Calculations with rev-vdW-DF2 (CP2K) were used to establish which pressure brings the volume per atom of K2TaNbO6 (P4/mmm) to 12.71 Å³, with a tolerance of 0.02 Å³. Runs are restricted to 0, 2, 4 and 8 GPa.

The first run, at 0 GPa, gives 12.85 Å³. The value obtained so far is too high. Since pressure lowers the volume per atom, the next run uses 2 GPa, which gives 12.72 Å³. That is close enough to 12.71 Å³, and the search concludes after two runs.